Among 11 crystals of space group P3m1 that contain oxygen, we look for one with a density of 7.1 g/cm³, to within 0.1 g/cm³. Each candidate is calculated in turn, with PBE in VASP 6.6.1. For each candidate we already know the mean atomic mass, shown in the table below.

| candidate | mean atomic mass (u) |
|---|---|
| Zn2CdHgO4 | 63.47 |
| MgZn4SnO6 | 41.71 |
| Zn2Cd3GeO6 | 53.05 |
| SrTiO3 | 36.70 |
| BaSrSnPbO6 | 64.69 |
| MgZn3Cd2O6 | 45.10 |
| CaGeCO | 35.18 |
| ZrNbGeO6 | 39.19 |
| YScAl2O6 | 28.38 |
| LaLuSO2 | 75.59 |
| MnZnSO | 42.09 |

For crystals of space group P3m1 that contain oxygen, earlier results suggest a simple rule: a higher mean atomic mass mostly means a higher density. We follow it here.

We begin with YScAl2O6, which gives 4.3 g/cm³. The value is too low. Going to a higher mean atomic mass, the next candidate is Zn2CdHgO4 at 63.47 u, giving 7.1 g/cm³. This crystal meets the target, and we stop after two runs.